# Tuning the density of Zr2Ti2CN3 (R-3m) through the biaxial strain in the (0001) plane

This search targets a density of 6.116 g/cm³ (within 0.009 g/cm³) for Zr2Ti2CN3 (R-3m) by varying the biaxial strain in the (0001) plane. All runs use MACE-MPA-0 in MACE. I could only run calculations at -0.75, 0, +0.75 and +1.5 %, so the answer is restricted to these settings.

At 0 %, the first calculation yields 6.236 g/cm³.

At this point my result was too high. It is known that stretching a crystal usually lowers its density, so the next setting I chose was +1.5 %, and it yielded 6.120 g/cm³. This is close enough to 6.116 g/cm³ to meet the tolerance, and I stopped there.